Pressure as a means of fixing the lattice parameter a of Co2Ni2RuSi10 (R3m)

Aim: to find the pressure at which the lattice parameter a of Co2Ni2RuSi10 (R3m) reaches 3.71 Å, within 0.01 Å. Method: MS-B86bl calculations in VASP. Only the settings 0, 3, 6 and 12 GPa are available for the calculations.

First setting: 0 GPa. Result: 3.78 Å. The current result is too high. It is known that pressure usually shortens the lattice parameters, so the search moves to 6 GPa, where the value is 3.74 Å.

Estimate (straight line through the last two runs): about 10.5 GPa. Next run at 12 GPa, nearest available. Result: 3.71 Å. This meets the target of 3.71 Å: at 12 GPa the result is 3.71 Å, after three runs in all.